### Which of the crystals that contain indium has the minimum direct gap I need

I looked for a crystal among 13 crystals that contain indium with a minimum direct gap of 1.55 eV, give or take 0.10 eV. Each candidate was calculated in turn with HSE06@PBE in GPAW 26.7.0. Before these calculations, the structures had been relaxed with PBEsol. Known mean atomic mass of the candidates:

| candidate | structure | mean atomic mass (u) |
|---|---|---|
| In2HgSe4 | Aem2 | 106.59 |
| NbInPb2O6 | Amm2 | 71.81 |
| Ga7InP8 | P3m1 | 53.17 |
| LuGa2InO6 | R3 | 52.52 |
| Y4AlInN6 | P3m1 | 48.46 |
| In2CdSe4 | Aem2 | 93.99 |
| Al2Ga5InN8 | I-4m2 | 39.34 |
| AlGaIn2O6 | R-3 | 42.23 |
| AlInO3 | Imma | 37.96 |
| Ga5InP6 | Pmm2 | 54.11 |
| GaInO3 | R3c | 46.51 |
| Al2InAs2P | Cm | 58.27 |
| YAlIn2N4 | Pm | 50.19 |

Among crystals that contain indium, a higher mean atomic mass has mostly gone with a smaller minimum direct gap in earlier results, so I let that guide which candidate to try.

I began with Ga5InP6 and got 2.21 eV. That is too high, so next is a crystal with a higher mean atomic mass: NbInPb2O6, with 71.81 u. It gives 4.02 eV. NbInPb2O6 did not follow the rule of thumb and moved away from the target, so mean atomic mass alone does not decide it. The search goes on. Since the result is above the target, I picked In2HgSe4, with a higher mean atomic mass of 106.59 u. Its result is 1.08 eV. Linear estimate: mean atomic mass of about 101.03 u. Nearest candidate left: In2CdSe4 (93.99 u), result 1.49 eV. That is close enough to 1.55 eV, so the search ends with this crystal.